### Search among crystals of space group P6/mmm for a set maximum zone-centre phonon frequency without LO shift

Which of 11 crystals of space group P6/mmm has a maximum zone-centre phonon frequency without LO shift of 172.37 cm⁻¹, to within 30.00 cm⁻¹? Each candidate is calculated in turn with PBEsol in VASP. Each candidate's volume per atom is already known from earlier work and is given in the table below.

| candidate | volume per atom (Å³) |
|---|---|
| Na2Tl | 27.594 |
| In2Ni3Sb | 16.762 |
| TiB2 | 8.383 |
| InNi | 16.782 |
| ScB2 | 9.856 |
| ThAl2 | 22.809 |
| SrCu5 | 15.388 |
| LiGa2 | 16.346 |
| BaGa2 | 27.999 |
| KAl4IO6 | 20.115 |
| Sc2O3 | 14.563 |

Among crystals of space group P6/mmm, a larger volume per atom has mostly gone with a lower maximum zone-centre phonon frequency without LO shift in earlier results. The search uses this to pick the next candidate.

Starting with In2Ni3Sb, the result is 255.45 cm⁻¹. The value is above the target. The next candidate has a larger volume per atom: InNi, at 16.782 Å³, which gives 249.06 cm⁻¹. As the result is too high, the search moves to a larger volume per atom, choosing KAl4IO6 (20.115 Å³). This gives 1081.17 cm⁻¹. Against expectation, the value for KAl4IO6 is further from the target, so the volume per atom is only part of the picture. As the result is too high, the search moves to a larger volume per atom, choosing BaGa2 (27.999 Å³). This gives 199.79 cm⁻¹. This is the crystal that matches 172.37 cm⁻¹, so the search finishes here.